# Tuning the minimum direct gap of AlAgO2 (R3m) by pressure

The task is to find the pressure at which AlAgO2 (R3m) has a minimum direct gap of 3.068 eV, to within 0.008 eV. The calculations use HSE06@PBE in GPAW 26.7.0. All structures had been relaxed beforehand with PBE. The choice of settings is limited to 0, 1.5, 3 and 4.5 GPa.

The search begins at 0 GPa, with a result of 3.007 eV.

The first result, taken at an end of the range, was too low. This leaves only one direction open. Running with 1.5 GPa gives 3.063 eV. The value is close enough to the target, so the search ends after two runs.